## Choosing the biaxial strain in the (010) plane at which Cs4VGaAs4 (I222) attains a required maximum atomic spin moment

At which biaxial strain in the (010) plane does the maximum atomic spin moment of Cs4VGaAs4 (I222) reach 0.007 μB, to within 0.003 μB? Calculations with PBEsol in VASP 6.6.1 are used to find out. A run may be requested at -3.6, -2.4, -1.2 and 0 %, but not at any other setting.

The search starts at 0 %. The result there is 0.108 μB.

With the first setting already at the limit of the range and its result too high, every remaining candidate lies on one side. Next in line is -1.2 %, with a result of 0.069 μB.

The last two points, joined by a straight line, reach the target at about -3.1 %. The closest available setting, -3.6 %, gives 0.000 μB.

As the target lies between the results for -3.6 % and -1.2 %, a run at -2.4 %, between them, comes next. It gives 0.007 μB.

The value lies inside the tolerance, so the search finishes with four runs.